Here I determine, with PBEsol calculations in SIESTA 5.4.2, the pressure at which Si7Ge3Sn4 (R3m) has a density of 4.313 g/cm³ within 0.020 g/cm³. My calculations cover 0, 1.5, 3 and 4.5 GPa and nothing else.

The first run, at 1.5 GPa, gives 4.358 g/cm³. So far the result is too high, and pressure raises the density. I therefore tried 0 GPa next and got 4.263 g/cm³. None of the available settings gives a result within the tolerance. The target of 4.313 g/cm³ sits between the values for 0 GPa and 1.5 GPa, which are neighbours. Of the two, 1.5 GPa is closer, at 4.358 g/cm³. Drawing a straight line between them, I estimate the target at about 0.8 GPa.